# Matching a wanted elastic constant C11 within crystals that contain lanthanum

PBE+D3(BJ) calculations in VASP, one candidate at a time, are used to find which of 9 crystals that contain lanthanum has an elastic constant C11 of 71 GPa to within 2 GPa. From earlier calculations, the formation energy of each candidate is known:

| candidate | formation energy (eV/atom) |
|---|---|
| LaInTe3 (P3m1) | −0.828 |
| La2Se3 (R-3m) | −1.891 |
| LaYGeI2 (R3m) | −1.448 |
| LaTeCl (P6_3mc) | −1.922 |
| LaAlTe3 (P3m1) | −0.832 |
| LaGaTe3 (P3m1) | −0.796 |
| LaBiTe2O (P4/nmm) | −1.581 |
| LaIO (P4/nmm) | −3.019 |
| LaScTe3 (P3m1) | −1.115 |

Earlier results for crystals that contain lanthanum show that those with a higher formation energy mostly have a lower elastic constant C11. This guides the choice of the next candidate.

1. The first candidate is LaAlTe3. Its elastic constant C11 comes out as 53 GPa.
2. Too low. LaYGeI2, whose formation energy is −1.448 eV/atom, is lower in formation energy and gives 65 GPa.
3. Drawing a straight line through the last two results gives about −1.756 eV/atom for the formation energy. Of those left, La2Se3 (−1.891 eV/atom) is nearest: 70 GPa.

This crystal meets the target within the tolerance. The search stops here.